**Which of the films that contain lead reaches a target ionisation energy**

We search 12 films that contain lead for one with an ionisation energy of 4.4 eV within 0.1 eV, calculating the ionisation energy with HSE06@PBE in GPAW for one candidate at a time. A relaxation with PBE provides the crystal structures used here.

The following table gives the band gap of each candidate as obtained in earlier calculations.

| candidate | crystal structure | film | band gap (eV) |
|---|---|---|---|
| SrPbF4(11-20) | R-3m | 6.3 Å | 5.83 |
| PbTe(001) | rock salt | 9.8 Å | 1.23 |
| SrPbTe2(11-20) | R-3m | 7.1 Å | 1.08 |
| SnPb2S3(110) | I4/mmm | 6.0 Å | 1.99 |
| Pb2TeSe(11-20) | R-3m | 9.0 Å | 1.50 |
| PbSbAsO6(11-20) | P312 | 10.4 Å | 3.85 |
| SnPbTeS(11-20) | R3m | 6.6 Å | 0.79 |
| PbSb2O6(11-20) | P-31m | 5.4 Å | 3.94 |
| Pb2TeS(11-20) | R-3m | 8.9 Å | 1.77 |
| SnPbTe2(110) | P4/mmm | 16.2 Å | 0.69 |
| Pb3SeS2(100) | Imm2 | 8.6 Å | 1.77 |
| Pb3TeSe2(100) | Immm | 8.9 Å | 1.28 |

In earlier results for films that contain lead, the ionisation energy is mostly higher where the band gap is larger. This guides which candidate we examine next. For PbSb2O6(11-20), the first candidate, we obtain an ionisation energy of 8.1 eV. To bring the value down, we select SnPbTe2(110), whose band gap of 0.69 eV is smaller, and obtain 4.3 eV. This crystal is the one sought, and the search ends.